Suppose we want the mean nearest-neighbour distance of Pb4SeS3 (R-3m) to be 2.769 Å, give or take 0.002 Å. What thickness of a film with (11-20) faces is needed? Calculations with PBE, using the unnamed code, will tell us. Only the following settings are available for the runs: 4.3, 6.4, 8.6 and 10.7 Å.

A first run at 8.6 Å returns 2.774 Å. We are above the target, and we cannot tell from one result which way to go. A run at 4.3 Å gives 2.746 Å. The target lies between the results at 4.3 Å and 8.6 Å, so we try 6.4 Å, which lies between them. It gives 2.769 Å. This is within the tolerance, so the search ends here.